### Tuning the formation energy of ZrHf3S8 (single layer) through the share of S replaced by Se

At which share of S replaced by Se does the formation energy of ZrHf3S8 (single layer) reach −1.43 eV/atom, within 0.02 eV/atom? We answer this with calculations using rev-vdW-DF2 in CP2K. The runs are limited to 0, 12.5, 62.5, 75 and 100 %.

At 12.5 %, the first run gives −1.66 eV/atom. The value falls short of the target. A second run is needed to see the trend. At 0 % we get −1.71 eV/atom. Draw a straight line through the last two results. It meets the target near 70 %. The closest setting we can use is 75 %, which gives −1.42 eV/atom. The result agrees with −1.43 eV/atom within the tolerance. The search ends after three runs.